Among 15 crystals that contain magnesium, one with a formation energy of −1.855 eV/atom ± 0.100 eV/atom is sought. Each candidate is calculated in turn, using SevenNet-0+D3(BJ) in SevenNet 0.13.0. The mean atomic mass of each candidate is already known:

```
candidate,structure,mean atomic mass (u)
MgZnO2,Pmn2_1,30
Mg2ZnO3,Immm,27
MgZn2O3,P6_3mc,34
MgSiN2,R-3m,20
Mg2HfGeO6,R3,40
MgZnCd2S4,P3m1,55
MgZnSiO4,Cm,26
MgZn5O6,C2,37
MgSnN2,P3m1,43
Mg2Zn3Cd2Se7,R3m,73
MgSc4ZnO8,F-43m,28
MgGeAs2,I-42d,62
MgB2F8,P-3m1,18
Mg2Zn3O5,R3m,32
Sr2MgTeO6,C2/m,42
```

For crystals that contain magnesium, earlier results indicate that mean atomic masses and formation energies mostly rise together. Candidates are chosen accordingly.

1. Starting with MgZn5O6, the calculation gives −1.683 eV/atom.
2. A candidate with a lower mean atomic mass should bring the value down. The next one is MgZn2O3, whose mean atomic mass is 34 u, and it gives −1.904 eV/atom.

This crystal satisfies the search for −1.855 eV/atom. Total: two runs.